The aim is to find the biaxial strain in the (001) plane at which Al2CuB6 (C2/m) has a mean nearest-neighbour distance of 1.901 Å, within 0.002 Å. The runs were made with PBEsol in VASP. For this question the available settings are -3.6, -2.4, -1.2 and 0 %. No other values can be computed.

A first run is made at 0 %. It gives 1.932 Å. It is known that stretching a crystal usually moves its atoms apart. As the value obtained so far is too high, the search moves to -2.4 %, and the result there is 1.901 Å. This is within the tolerance of the target, so the search ends after two runs.